For In4Sb3As (P-43m), I searched for the share of In replaced by Al that sets its Debye temperature to 240.4 K, within 4.0 K, using PBEsol in VASP. I could only run the calculations at 25, 50, 75 and 100 %, so the answer has to come from those settings.

My first run, at 100 %, gives 300.1 K. At the edge of the available range, the first setting gives a value above the target. The search is thus restricted to one side. Setting 75 % is tried next and yields 267.3 K. A straight line through the last two runs reaches the target at about 54 %. The nearest setting available is 50 %, and it gives 242.3 K. Since this is within the tolerance, there was no need for another run.